We seek, among 9 crystals of three elements, one whose band gap is 1.6 eV within 0.1 eV, calculating the band gap of one candidate at a time with r2SCAN0 in the unnamed code. Structural relaxation was done separately, with r2SCAN. Known in advance, the mean atomic mass of every candidate:

```
candidate         structure  mean atomic mass (u)
LiCr3O8                Pnnm                  24.2
AlGa3P4                P3m1                  45.0
LiNbO3                  R-3                  29.6
SrSiO3     cubic perovskite                  32.7
InCuSe2               I-42d                  84.1
Ba3In2O6             I4/mmm                  67.1
MgZn3O4                 R3m                  35.6
MgZn4O5                C2/m                  36.6
Ba3Ga2O6             I4/mmm                  58.9
```

The choice is guided by earlier results for crystals of three elements, in which those with a higher mean atomic mass mostly have a smaller band gap.

Starting with SrSiO3, the band gap comes out as 6.1 eV. Too high, so a crystal with a higher mean atomic mass is next: InCuSe2, with mean atomic mass 84.1 u. It gives 1.6 eV. This crystal is the one sought, and the search ends.